# Selecting from crystals of space group R3m by mean nearest-neighbour distance

Which of 14 crystals of space group R3m has a mean nearest-neighbour distance of 2.06 Å within 0.03 Å? Mean nearest-neighbour distance is calculated one candidate at a time with PW91 in GPAW 26.7.0. Mean atomic mass, already known, for each candidate:

```
candidate,mean atomic mass (u)
ScAuTe2,124
InAuTe2,142
AlBN2,16
ZnCdSeS,72
InAlSb2,96
AlGaSbP,62
AlInBi2,140
SnGeSiC,58
In2AsP,84
NbSiGeC,51
GaAlAs2,62
GaAlN2,31
TaSiGeC,73
MgCdSeS,62
```

Among crystals of space group R3m, those with a higher mean atomic mass have mostly had a larger mean nearest-neighbour distance in earlier results, which guides the search.

1. First candidate: ScAuTe2, 2.77 Å.
2. Above the target, so a lower mean atomic mass is tried next. SnGeSiC, at 58 u, gives 2.11 Å.
3. Linear estimate: mean atomic mass of about 53 u. Closest remaining candidate NbSiGeC (51 u) gives 2.07 Å.

Match found after three runs: this crystal meets 2.06 Å within tolerance.